The question is which of 12 crystals of three elements reaches a volume per atom of 8.362 Å³, within 0.600 Å³. Candidates are calculated one after another using PET-OMAD-S in UPET. Known mean atomic mass of each candidate:

| candidate | mean atomic mass (u) |
|---|---|
| B2PN (Pmn2_1) | 16.7 |
| KZnSb (P6_3/mmc) | 75.4 |
| TaCu3S4 (P-43m) | 62.5 |
| BiSbO4 (I4_1/a) | 65.8 |
| La2AlAs3 (P-6m2) | 88.3 |
| ZnAl2Pt (P-3m1) | 78.6 |
| Ga2In5N7 (R3m) | 58.0 |
| SrCuO2 (Cmcm) | 45.8 |
| AlCuPt (Imm2) | 95.2 |
| TiTaSi4 (P2_1/m) | 56.9 |
| ScAl3N4 (P3m1) | 22.7 |
| ZrTiN2 (R-3m) | 41.8 |

For crystals of three elements, earlier calculations found a larger volume per atom mostly where the mean atomic mass is higher. The next candidate is picked on that basis.

1. A first calculation for ZnAl2Pt gives 17.494 Å³.
2. The value lies above the target. A lower mean atomic mass is called for, and SrCuO2, at 45.8 u, gives 14.033 Å³.
3. Since the value is too high, ScAl3N4 is tried next for its lower mean atomic mass of 22.7 u. It gives 11.354 Å³.
4. That is too high, so the next candidate should have a lower mean atomic mass: B2PN, with 16.7 u, which gives 8.522 Å³.

Close enough to 8.362 Å³, so this crystal is the one looked for.